## The pressure required for a set band gap in K2Te (antifluorite)

The task is to determine the pressure that brings the band gap of K2Te (antifluorite) to 3.44 eV, allowing a deviation of 0.02 eV. Each run is an HSE06@PBE calculation in GPAW. These calculations start from structures relaxed with PBEsol. Consider only 0, 1.5, 3 and 4.5 GPa, since runs at any other setting are not possible here.

The run at 0 GPa returns 2.96 eV. At the outermost setting the value is too low. The remaining candidates all lie on one side, and the next is 1.5 GPa. This run gives 3.17 eV. Drawing a straight line through the last two results puts the target near 3.4 GPa. The closest setting available is 3 GPa. It gives 3.33 eV. A linear estimate based on the last two runs gives about 4.0 GPa. At 4.5 GPa, the nearest available setting, the result is 3.45 eV. The result is within the tolerance of the target value, so no further run is needed. The search took four runs.